Candidates: 12 aluminium-doped crystals that contain silicon. The substitution energy of each is calculated in turn with PBE in VASP 6.6.1 until one reaches -0.57 eV within 0.10 eV.

Known changes in volume per atom of the candidates, from earlier calculations, are as follows.

```
candidate,crystal structure,defect,change in volume (%)
Si4Ge3C,P-43m,"Al-doped, cell of 32 atoms",0.5
Si5GeN8,Pm,"Al-doped, cell of 28 atoms",1.7
SiGe3Sn2,P3m1,"Al-doped, cell of 24 atoms",-2.0
Si5Pb,P3m1,"Al-doped, cell of 24 atoms",-2.5
CoNi2RuSi8,P2/m,"Al-doped, cell of 24 atoms",3.8
Si3GeO8,P2/m,"Al-doped, cell of 48 atoms",-0.3
CoNi3Si8,Pm-3m,"Al-doped, cell of 24 atoms",0.4
Zr3Cu4Si2,P-62m,"Al-doped, cell of 27 atoms",0.9
Si5SnC6,Cm,"Al-doped, cell of 48 atoms",-1.2
ZnSiN2,R3m,"Al-doped, −1.6% biaxial strain in the (0001) plane, cell of 28 atoms",0.3
W2MoSi4Ge2,Cm,"Al-doped, cell of 27 atoms",-0.1
Si3Ge3N8,P31c,"Al-doped, cell of 28 atoms",1.8
```

For aluminium-doped crystals that contain silicon, earlier results show that those with a larger change in volume per atom mostly have a higher substitution energy. The next candidate is chosen on this basis.

1. The first candidate is Al-doped Si5SnC6, with a substitution energy of -1.01 eV.
2. Since the value falls short of the target, Al-doped Si3GeO8 is chosen next for its larger change in volume per atom of -0.3 %. Result: -2.57 eV.
3. Contrary to expectation, the result for Al-doped Si3GeO8 moved away from the target. This shows that the change in volume per atom does not account for everything. The search continues from here. To raise the value, a crystal with a larger change in volume per atom is taken: Al-doped Si3Ge3N8, at 1.8 %. Its result is 1.35 eV.
4. By a linear estimate from the last two results, the target lies at a change in volume per atom near 0.8 %. Al-doped Zr3Cu4Si2, at 0.9 %, is the closest remaining candidate and gives 1.10 eV.
5. The last value is too high. Moving to a smaller change in volume per atom, the next candidate is Al-doped W2MoSi4Ge2, with -0.1 %. It gives -0.63 eV.

This crystal meets the target of -0.57 eV within tolerance. The search ends after five runs.